We look for a crystal among 9 crystals that contain selenium whose minimum direct gap is 1.15 eV, within 0.05 eV. The minimum direct gap is calculated with HSE06, using VASP 6.6.1, for one candidate after the other. The crystal structures were relaxed beforehand with PBEsol, a different method from the one used for these calculations.

For every candidate, the mean atomic mass is already known. It is given in the following table.

```
candidate	structure	mean atomic mass (u)
Cd5HgSe3S3	P3m1	91
K5CuSe3	P-62m	55
Cd3Hg3TeSe2S3	P31m	110
CdPb3Se3S	R3m	125
Pb7Se3S4	R3m	130
SnSe2	I-42d	92
Hg3Pb3TeSe2S3	P31m	134
ZrSe2	P4_2/nmc	83
Ca2TeSe	P4/mmm	72
```

Among crystals that contain selenium, earlier results suggest that the minimum direct gap is mostly smaller when the mean atomic mass is higher. The search makes use of this trend.

1. The first candidate is K5CuSe3, with a minimum direct gap of 1.67 eV.
2. Too high. The next choice is ZrSe2, with a higher mean atomic mass of 83 u, and it yields 1.25 eV.
3. From a linear estimate, a mean atomic mass of about 90 u should hit the target. Of the remaining crystals, Cd5HgSe3S3 is closest at 91 u, and its result is 1.16 eV.

With a result this close to 1.15 eV, this crystal is the answer, found after three runs.